**Finding the pressure that gives B13N2 (R-3m) a chosen mean nearest-neighbour distance**

This search looks for the pressure at which the mean nearest-neighbour distance of B13N2 (R-3m) equals 1.5853 Å, to within 0.0020 Å. All runs are done with PBEsol in VASP. Runs can only be done at 0, 4, 8 and 16 GPa.

The first run, at 0 GPa, gives 1.5951 Å. So far the result is too high. It is known that pressure usually brings the atoms closer together. This points to 4 GPa as the next setting, which gives 1.5862 Å. That meets the target within the tolerance, so the search finishes with two runs.